# The density of Ba2TaBiO6 (R-3) as we varied the strain along [0001] under uniaxial stress

We wanted to find the strain along [0001] under uniaxial stress at which Ba2TaBiO6 (R-3) had a density of 7.720 g/cm³, give or take 0.005 g/cm³. For that we ran PET-OMat-S in UPET 0.3.1. Only the settings -1, 0, +1 and +2 % are admissible for the calculations.

We started at 0 % and got 7.780 g/cm³. Since stretching a crystal usually lowers its density, and our value was too high, we went to +2 % next. It came out at 7.722 g/cm³. So we had hit the target within the tolerance and stopped.